Using r2SCAN in the unnamed code, we calculate the maximum zone-centre phonon frequency without LO shift of 11 crystals of three elements one by one until one comes within 20.00 cm⁻¹ of 398.10 cm⁻¹. We start from the mean nearest-neighbour distance of the candidates, which earlier calculations have already provided.

```json
[
  {"candidate": "YNbO4", "structure": "P2/c", "mean nearest-neighbour distance (Å)": 1.968},
  {"candidate": "Mg2TiO4", "structure": "spinel", "mean nearest-neighbour distance (Å)": 1.908},
  {"candidate": "GaAlN2", "structure": "P-6m2", "mean nearest-neighbour distance (Å)": 1.906},
  {"candidate": "Zn2SeS", "structure": "R3m", "mean nearest-neighbour distance (Å)": 2.364},
  {"candidate": "SnPb3S4", "structure": "C2/m", "mean nearest-neighbour distance (Å)": 2.941},
  {"candidate": "AlGaS5", "structure": "I-4", "mean nearest-neighbour distance (Å)": 2.305},
  {"candidate": "AlNiRh", "structure": "P3m1", "mean nearest-neighbour distance (Å)": 2.466},
  {"candidate": "AlCuO2", "structure": "P6_3/mmc", "mean nearest-neighbour distance (Å)": 1.872},
  {"candidate": "Ga5As3P2", "structure": "R3m", "mean nearest-neighbour distance (Å)": 2.400},
  {"candidate": "SrCu2N2", "structure": "P2/m", "mean nearest-neighbour distance (Å)": 2.037},
  {"candidate": "Y2Si2Se7", "structure": "C2/m", "mean nearest-neighbour distance (Å)": 2.365}
]
```

The choice is guided by a trend seen in earlier results for crystals of three elements: the ones with a larger mean nearest-neighbour distance mostly have a lower maximum zone-centre phonon frequency without LO shift. Starting with SnPb3S4, we get 233.68 cm⁻¹. Since that falls short, we go for a smaller mean nearest-neighbour distance. AlNiRh, with a mean nearest-neighbour distance of 2.466 Å, gives 391.52 cm⁻¹. This is close enough to the target of 398.10 cm⁻¹, so the search ends with this crystal after two runs.